For TiW (Cmmm), we search for the biaxial strain in the (010) plane that gives a mean nearest-neighbour distance of 2.775 Å within 0.001 Å, calculating each setting with EAM in LAMMPS. Keep in mind that calculations are available only at 0, +1, +2 and +3 %, so the answer has to be one of these settings.

A first run at +2 % gives 2.773 Å. This is too low, and one run does not tell us which way to go. A second run at +3 % gives 2.769 Å. We moved away from the target, so the next run is at +1 %, in the opposite direction. It gives 2.778 Å. There is no setting that works. The target of 2.775 Å falls between the results of the neighbouring settings +1 % and +2 %, and neither result is close enough. We take +2 %, the closer of the two, which gives 2.773 Å. Connecting the two results with a straight line, the target is reached at about +1.6 %.